Which biaxial strain in the (0001) plane gives Si (R-3) a minimum optical phonon frequency of 124.14 cm⁻¹, within 0.90 cm⁻¹? Calculations with PBE, carried out in Quantum ESPRESSO, settle this. Calculations are available only at -2, -1, 0, +1 and +2 %.

Starting at 0 %, the calculation returns 129.67 cm⁻¹.

The target lies below this value. A second run at -1 % is needed to see which way the value moves. It returns 124.53 cm⁻¹.

This meets the target of 124.14 cm⁻¹ within the tolerance. Two runs were needed in total.